Goal: pick, from 13 films with (11-20) faces that contain arsenic, a crystal with an electron affinity of 3.99 eV within 0.04 eV. The electron affinity comes from r2SCAN runs in the unnamed code, one candidate at a time. A prior PBEsol relaxation fixes the structures used here.

For each candidate, the band gap is known from earlier calculations and appears in the following table.

```
candidate,crystal structure,film,band gap (eV)
Ga4SbAsP2(11-20),R3m,4.0 Å,1.86
GaInAs2(11-20),R3m,10.4 Å,1.05
Ga4InAs5(11-20),R3m,6.1 Å,0.49
Ga2AsN(11-20),R3m,7.1 Å,0.78
AlB2AsP2(11-20),P3m1,8.3 Å,0.20
In2SbAs(11-20),R3m,11.2 Å,0.88
AlGa2BAs4(11-20),P3m1,7.7 Å,1.40
In2AsP(11-20),R3m,4.2 Å,1.92
Ga3SbAsP(11-20),P3m1,4.1 Å,1.74
AsP(11-20),–,"9 Å, As at the surface",0.31
Al3Ga2SbAs4(11-20),R3m,8.1 Å,1.17
RbCd4As3(11-20),R-3m,8.9 Å,0.42
Ga2SbAs(11-20),R3m,6.3 Å,0.27
```

Among films with (11-20) faces that contain arsenic, those with a larger band gap mostly have a smaller electron affinity, according to earlier results. We use this to choose the next candidate.

The first calculation, for Ga2AsN(11-20), returns an electron affinity of 4.34 eV. The result exceeds the target. We move to a larger band gap and take Al3Ga2SbAs4(11-20) (1.17 eV), which yields 4.12 eV. The linear estimate from the last two results points to a band gap near 1.40 eV. We take AlGa2BAs4(11-20) (1.40 eV), the nearest of those left, and get 3.97 eV. This crystal meets the target of 3.99 eV, so the search ends after three runs.